Finding the biaxial strain in the (001) plane that gives V (bcc) a target basal-plane Drude plasma energy

The question is at which biaxial strain in the (001) plane the basal-plane Drude plasma energy of V (bcc) reaches 8.28 eV, within 0.01 eV. I answered it with PBEsol calculations in FLEUR. For this I'm restricted to runs at -1, -0.5, +0.5 and +1 %.

First I tried +0.5 %. That gives 8.36 eV. The value is above the target, and with a single point I can't tell the direction, so I tried -0.5 % next, which gives 8.48 eV. Fitting a straight line to the last two points puts the target near +1.17 %, so I ran the closest available setting, +1 %, and got 8.28 eV. That is within the tolerance, so I stopped there.